We want to find the thickness of a film with (11-20) faces at which NaLaSeO (R3m) has a minimum direct gap of 1.926 eV, to within 0.030 eV, using PBE+D3 calculations in SIESTA 5.4.2. The geometries used here come from an earlier relaxation with PBE. Calculations are available only at the following settings: 4, 8, 12 and 16 Å.

The first run, at 16 Å, gives 1.855 eV. The opening run was placed at the edge of the range of settings. Its result fell short of the target, which leaves only the settings on one side to explore. Moving to 8 Å gives 2.555 eV. The runs at 8 Å and 16 Å fall on either side of the target. A run at 12 Å, between the two, gives 1.928 eV. Since this agrees with 1.926 eV within the tolerance, the search is complete after three runs.